Problem: 11 crystals that contain titanium are candidates for a formation energy of -1.370 eV/atom, within 0.100 eV/atom. We calculate them one by one with PBEsol in VASP. From earlier calculations, the candidates have the following values of mean nearest-neighbour distance.

| candidate | structure | mean nearest-neighbour distance (Å) |
|---|---|---|
| CaZrTiPbO6 | F-43m | 2.1292 |
| Ti3GaO6 | R3 | 1.9588 |
| Ti3Ta2Al11 | P4mm | 2.7498 |
| Zr2HfTiO8 | P-4m2 | 2.0258 |
| La2ScTiO6 | Fm-3m | 2.1220 |
| TiTa2Mo3 | P4/mmm | 2.7464 |
| Sr2ZrTi2SnPb2O12 | I4mm | 2.0928 |
| TiTa2C3 | C2/m | 2.1784 |
| CaTi2PbO6 | R3m | 1.9893 |
| TiNb4N5 | C2/m | 2.1410 |
| Ti2Ga | P6_3/mmc | 2.6187 |

Guide: in earlier results for crystals that contain titanium, the formation energy is mostly higher where the mean nearest-neighbour distance is larger.

The first candidate is CaZrTiPbO6, with a formation energy of -2.845 eV/atom. To bring the value up, we choose a larger mean nearest-neighbour distance. Ti2Ga has 2.6187 Å and gives -0.446 eV/atom. Since the value is too high, TiTa2C3 follows, its mean nearest-neighbour distance being smaller at 2.1784 Å. It yields -0.799 eV/atom. The result is above the target, so we move to a smaller mean nearest-neighbour distance and take TiNb4N5, at 2.1410 Å. Result: -1.374 eV/atom. Its value matches -1.370 eV/atom within the tolerance, so this is the crystal looked for.